There are 14 crystals that contain phosphorus to choose from, and the aim is a minimum direct gap of 2.4 eV, within 0.1 eV. Each candidate's minimum direct gap is computed separately at the WC level in Elk 10.4.9. All structures had been relaxed beforehand at the r2SCAN level.

The following table lists the known mean atomic mass of all candidates.

```json
[
  {"candidate": "InP (zinc blende)", "mean atomic mass (u)": 73},
  {"candidate": "LiMgP (half-Heusler)", "mean atomic mass (u)": 21},
  {"candidate": "GaP (zinc blende)", "mean atomic mass (u)": 50},
  {"candidate": "BP (wurtzite)", "mean atomic mass (u)": 21},
  {"candidate": "CaLiP (P-62m)", "mean atomic mass (u)": 26},
  {"candidate": "ZrTiCo2P2 (P-4m2)", "mean atomic mass (u)": 53},
  {"candidate": "InP (P4_2/mnm)", "mean atomic mass (u)": 73},
  {"candidate": "AlInP2 (P3m1)", "mean atomic mass (u)": 51},
  {"candidate": "AlInAsP (R3m)", "mean atomic mass (u)": 62},
  {"candidate": "AlInAsP (P3m1)", "mean atomic mass (u)": 62},
  {"candidate": "Al2InAsP2 (Imm2)", "mean atomic mass (u)": 51},
  {"candidate": "SrPbPBr (Pmm2)", "mean atomic mass (u)": 101},
  {"candidate": "BP (zinc blende)", "mean atomic mass (u)": 21},
  {"candidate": "Li3P (P6_3/mmc)", "mean atomic mass (u)": 13}
]
```

In earlier results for crystals that contain phosphorus, the mean atomic masses and minimum direct gaps have mostly moved in opposite directions, a higher mean atomic mass usually meaning a smaller minimum direct gap. The selection follows this pattern.

1. We begin with AlInAsP (P3m1), which gives 1.1 eV.
2. To raise the result, a candidate with a lower mean atomic mass is needed, and LiMgP (21 u) is calculated next, giving 2.4 eV.

The target of 2.4 eV is matched to within the tolerance, and the search among the crystals stops here.